**Search over shear strain ε_xy for a prescribed energy above the undeformed crystal in PbTe (rock salt)**

The aim is to find the shear strain ε_xy at which the energy above the undeformed crystal of PbTe (rock salt) equals 2.0 meV/atom to within 0.1 meV/atom. Calculations were performed with r2SCAN in the unnamed code. The computed settings are restricted to +0.29, +0.57, +0.86, +1.14, +1.43, +1.71 and +2 %.

Starting at +0.29 %, the calculation gives 0.1 meV/atom. Because the energy rises as the crystal is deformed further and the present value is too low, setting +1.14 % was taken next. It gave 0.9 meV/atom. The value approached the target but did not reach it. The next run, at +1.43 %, yields 1.4 meV/atom. The last step went in the right direction but not far enough, so the next run was made further on, at +1.71 %. It gives 2.0 meV/atom. With this result inside the tolerance, the search is complete. It required four runs.